Among 9 films that contain tellurium, we look for an ionisation energy of 5.899 eV, give or take 0.050 eV. The candidates are calculated one after another using LDA in GPAW 26.7.0. The crystal structures were relaxed beforehand with PBEsol.

Earlier work has given us the band gap for all candidates, shown in the following table.

| candidate | crystal structure | film | band gap (eV) |
|---|---|---|---|
| ZnTe(11-20) | wurtzite | 10.7 Å | 1.8 |
| HgTe(110) | – | 12 Å, Te at the surface | 0.4 |
| Bi4Te3S3(010) | Cm | 8.4 Å | 0.8 |
| SnPb2Te2Se(10-10) | P-3m1 | 15.4 Å | 0.4 |
| Ge2SnTe2Se(010) | Cm | 4.2 Å | 0.6 |
| MgCdTe2(11-20) | P3m1 | 9.1 Å | 2.0 |
| CdHgTeS(11-20) | P3m1 | 6.6 Å | 1.3 |
| Cd2HgTe2Se(11-20) | P3m1 | 6.7 Å | 1.1 |
| RhAsTe(001) | P2_13 | 6.2 Å | 0.3 |

Earlier results give us a hint for films that contain tellurium. Those whose band gap is larger mostly have an ionisation energy that is higher, so we pick candidates with that in mind.

The search begins with RhAsTe(001), which gives 5.058 eV. With the result below the target, the next choice is CdHgTeS(11-20), which has a larger band gap of 1.3 eV. Its result is 5.767 eV. The value falls short, so we look for a larger band gap. ZnTe(11-20) has 1.8 eV and gives 5.481 eV. The result for ZnTe(11-20) moved away from the target, against the rule of thumb, so the band gap is not all that counts. The search goes on. With the result below the target, the next choice is MgCdTe2(11-20), which has a larger band gap of 2.0 eV. Its result is 5.869 eV. With this result within the tolerance, we have found our crystal after four runs in total.